This section searches 12 crystals that contain gold for one with a maximum zone-centre phonon frequency without LO shift of 139.0 cm⁻¹, to within 4.0 cm⁻¹. Candidates are calculated one at a time with HSE06 in the unnamed plane-wave code. Earlier calculations provide the mean nearest-neighbour distance of each candidate, and the table below summarises them.

```
candidate     structure  mean nearest-neighbour distance (Å)
InNiAuSn           P3m1                               2.6223
TiAu4              I4/m                               2.7981
BaAl2AuGe          I4mm                               2.7609
Au7Sn             Fm-3m                               2.9527
MnCoAuGe          F-43m                               2.7190
In4AuPd          P4/mmm                               2.7888
NbAu3            P4/mmm                               2.8880
GaAu5P           P4/mmm                               2.6842
InCuAu2          I4/mmm                               2.8472
NiAuSnSb           P3m1                               2.6341
InAuSn     half-Heusler                               2.8780
Au2Pt              Immm                               2.8488
```

Among crystals that contain gold, earlier results show that those with a larger mean nearest-neighbour distance mostly have a lower maximum zone-centre phonon frequency without LO shift. This trend guided the choice of candidates.

For In4AuPd, the first candidate, the maximum zone-centre phonon frequency without LO shift is 161.0 cm⁻¹.

This is too high, so a crystal with a larger mean nearest-neighbour distance is tried next: InCuAu2, whose mean nearest-neighbour distance is 2.8472 Å. It gives 152.8 cm⁻¹.

A straight line through the last two results puts the target at a mean nearest-neighbour distance of about 2.9455 Å. Of the remaining candidates, Au7Sn comes nearest, with 2.9527 Å, and it gives 138.2 cm⁻¹.

Since this lies within the tolerance, the crystal in question is the one sought, and the search stops after three runs.